**Searching over the share of Al replaced by Ga for a wanted Young's modulus of AlAgS2 (P3m1)**

Here we search for the share of Al replaced by Ga that gives AlAgS2 (P3m1) a Young's modulus of 60.54 GPa, to within 4.00 GPa. The calculations are done with HSE06, using VASP 6.6.1. The settings available to us are limited to 0, 33.3, 66.7 and 100 %, so the search has to stay within these values.

Our first calculation is at 66.7 %, and the result is 72.44 GPa. So far the value is too high. To learn which way to move, we need a second point, and we take it at 100 %. The result is 52.31 GPa. The search ends without a matching setting. The target of 60.54 GPa lies between the results for 66.7 % and 100 %, which are neighbouring settings, but neither result is within the tolerance. The closer of the two is 100 %, with 52.31 GPa. A straight line between the two results would reach the target at about 86 %.